**Finding a suitable estimated Vickers hardness among crystals of space group Pm that contain phosphorus**

The task is to find which of 16 crystals of space group Pm that contain phosphorus has an estimated Vickers hardness of 5.25 GPa, within 0.10 GPa. We shall calculate the estimated Vickers hardness with PET-MAD-S 1.6 in UPET 0.3.1, taking one candidate after another. From earlier calculations we already know the mean nearest-neighbour distance of each candidate:

| candidate | mean nearest-neighbour distance (Å) |
|---|---|
| In2AsP | 2.579 |
| Ga2In2SbP3 | 2.462 |
| AlIn5As5P | 2.564 |
| Al7GaP8 | 2.368 |
| Al4Sb2AsP | 2.479 |
| Al6As5P | 2.431 |
| AlGa5As3P3 | 2.395 |
| GaIn3SbP3 | 2.508 |
| AlIn4SbAsP3 | 2.556 |
| Al2GaIn2B3P8 | 2.175 |
| Ga3In3Sb5P | 2.626 |
| Ga6Sb3AsP2 | 2.472 |
| Ga2In2SbAs2P | 2.490 |
| Ga8Sb2As3P3 | 2.423 |
| Al2Ga2SbAsP2 | 2.418 |
| Al6Sb2AsP3 | 2.438 |

For crystals of space group Pm that contain phosphorus, earlier results suggest that the estimated Vickers hardness is mostly lower where the mean nearest-neighbour distance is larger. This is our guide in choosing the next candidate.

The search starts with Al6Sb2AsP3, for which we obtain 5.72 GPa. We are above the target, so we go to Ga6Sb3AsP2, whose mean nearest-neighbour distance is larger at 2.472 Å. This gives 5.51 GPa. If we draw a straight line through the last two results, the target falls at a mean nearest-neighbour distance of roughly 2.514 Å. The closest remaining candidate is GaIn3SbP3 (2.508 Å), which gives 4.45 GPa. Fitting a straight line to the last two results, we expect the target near a mean nearest-neighbour distance of 2.481 Å. We try Al4Sb2AsP, the nearest remaining candidate at 2.479 Å, and get 5.28 GPa. That falls within the tolerance, so the search among the crystals is complete.